To find the biaxial strain in the (001) plane that brings the in-plane stress of CrFeI4 (Cmmm) to 0.607 GPa, within a tolerance of 0.080 GPa, a sequence of PBEsol calculations was run with VASP. Because runs can be performed only at -2, -1, +1 and +2 %, the discussion that follows is confined to these settings.

A calculation at -1 % provides the starting value of -0.442 GPa. The result so far was too low, and since more stretching needs more tensile stress, the next run used +2 %, which gave 0.607 GPa. This value is within the tolerance of the target, so no further runs were needed, and the search was complete after two runs.